Screening crystals of three elements for a chosen elastic constant C33

Among 11 crystals of three elements, we seek one whose elastic constant C33 is 60 GPa, to within 10 GPa. Each candidate is calculated in turn with MACE-MPA-0, using MACE 0.3.16. The volume per atom of each candidate is known from earlier calculations and is listed in the following table.

\begin{tabular}{lr}
\hline
candidate & volume per atom (Å³) \\
\hline
AlCuO2 (R3m) & 11.57 \\
NiIrRu2 (I4/mmm) & 13.42 \\
NbWC (P3m1) & 13.14 \\
TaAlC2 (P4/mmm) & 10.75 \\
FeAuPd6 (P4/mmm) & 15.41 \\
Zn6Te5Se (P31m) & 28.75 \\
VMnP (P4/nmm) & 11.78 \\
Mg2CdSb2 (P-3m1) & 27.92 \\
TiFeO3 (R32) & 11.01 \\
In5Cu6Ag (P3m1) & 18.46 \\
Zr4CoCu (I422) & 18.83 \\
\hline
\end{tabular}

For crystals of three elements, earlier results indicate that the elastic constant C33 is mostly lower where the volume per atom is larger. The choice of candidate is guided accordingly.

The first calculation, for FeAuPd6, yields an elastic constant C33 of 197 GPa.

This is too high, so a crystal with a larger volume per atom is taken next: Zr4CoCu, with a volume per atom of 18.83 Å³. It gives 152 GPa.

A linear estimate from the last two results places the target near a volume per atom of 25.82 Å³. The closest remaining candidate is Mg2CdSb2, with 27.92 Å³. It yields 59 GPa.

This crystal is therefore the one sought, and the search ends here.